Which of these 11 crystals that contain phosphorus has a volume per atom of 25.8 Å³, to within 0.6 Å³? We find out by calculating candidates one after another with PBE in VASP. The mean atomic mass of each candidate is already known and is listed below.

| candidate | mean atomic mass (u) |
|---|---|
| AlIn3AsP3 (Pm) | 67 |
| In7AsP6 (Imm2) | 76 |
| SrCo2AsP (Pmmn) | 62 |
| Al6Ga2SbP7 (Cm) | 40 |
| In4SbAsP2 (Pmm2) | 90 |
| Nb2AsPO10 (P-4m2) | 32 |
| Na2MnZnP2 (P-4m2) | 38 |
| Ni4Si2P (Pnma) | 46 |
| Na3Li3P2 (P3m1) | 19 |
| Ga4In2Sb3As2P (Pm) | 88 |
| Ga5Sb2PN2 (Cm) | 65 |

For crystals that contain phosphorus, earlier results point to a trend: the mean atomic mass and the volume per atom mostly rise together. So a higher mean atomic mass suggests a larger volume per atom, and we pick accordingly. First up is Ga4In2Sb3As2P, with a volume per atom of 28.2 Å³. Too high. Next is In7AsP6, whose mean atomic mass is lower at 76 u, and it gives 26.9 Å³. Above target, so on to AlIn3AsP3, where the mean atomic mass is lower (67 u). It gives 25.6 Å³. The search is done, since this crystal is the match. Total: three runs.